### Computational screening of crystals of four elements by minimum direct gap

One at a time, 14 crystals of four elements are calculated with WC in GPAW until one gives a minimum direct gap of 1.516 eV within 0.100 eV. All structures had previously been relaxed at the PBEsol level.

The table below lists the known mean atomic mass of every candidate.

| candidate | mean atomic mass (u) |
|---|---|
| Li2HfWO6 (P4/m) | 47.2 |
| ZrHfSn2O6 (P4/mmm) | 60.3 |
| Zn3HgTe2Se2 (Pmm2) | 101.2 |
| Al4Sb2AsP (I-42m) | 57.2 |
| Sr2NiPtO6 (P-3m1) | 52.5 |
| CaTiO2F2 (R3m) | 26.3 |
| HfZnCu2Se4 (I-4) | 85.9 |
| Rb2Al2Sb2O7 (P-3m1) | 44.6 |
| K2NaGaAs2 (Ibam) | 53.5 |
| ScAl2GaN4 (Pm) | 28.1 |
| Al2GaInN4 (Pm) | 36.8 |
| Mg3Cd3SeS5 (P3m1) | 54.1 |
| Al2In2AsP3 (Pm) | 56.4 |
| KYSO (Pmm2) | 44.0 |

Guided by earlier results for crystals of four elements, in which a higher mean atomic mass mostly accompanies a smaller minimum direct gap, the search picks candidates accordingly.

The first candidate, Zn3HgTe2Se2, gives a minimum direct gap of 0.261 eV. Since the value is too low, HfZnCu2Se4 is tried next, having a lower mean atomic mass of 85.9 u. It yields 1.332 eV. Next is Al4Sb2AsP, whose mean atomic mass of 57.2 u is lower. Its result is 0.612 eV. For Al4Sb2AsP, the value departs from the target despite the guidance from mean atomic mass. Other factors evidently matter, and the search goes on. A lower mean atomic mass is needed, and Al2GaInN4 (36.8 u) is calculated next, returning 1.651 eV. From a straight line through the two latest points, the target lies near a mean atomic mass of 39.5 u. We calculate KYSO, at 44.0 u, and obtain 1.534 eV. With this, the crystal sought is found after five runs.